## Search over thickness of a film with (110) faces for a specified mean nearest-neighbour distance of MgO (rock salt)

At what thickness of a film with (110) faces does MgO (rock salt) have a mean nearest-neighbour distance of 2.065 Å, within 0.004 Å? This is determined by calculation, using r2SCAN in VASP. The settings that can be calculated are 6, 10.4, 14.9 and 19.3 Å. Values in between cannot be run.

We began at 10.4 Å, which gives 2.042 Å. This is too low, and a single run does not show which way to go, so a second run was made at 6 Å. It gives 1.991 Å. That moved away from the target, so we went the other way, to 14.9 Å, which gives 2.055 Å. The last step went the right way but not far enough, so the next run was at 19.3 Å. It gives 2.064 Å. That is close enough to the target, and the search stops at this point.